## Which strain along [0001] under uniaxial stress gives Y2SeO2 (P-3m1) the wanted density

The aim was to find the strain along [0001] under uniaxial stress at which the density of Y2SeO2 (P-3m1) reached 5.43 g/cm³, within 0.01 g/cm³. Calculations with PBE in VASP were used. Runs were possible only at -2, -1, 0, +1 and +2 %.

At 0 %, the first run gave 5.48 g/cm³.

The last value came out too high. As stretching a crystal usually lowers its density, the appropriate side was clear, and +2 % produced 5.43 g/cm³. That met the target of 5.43 g/cm³ within the tolerance, which closed the search.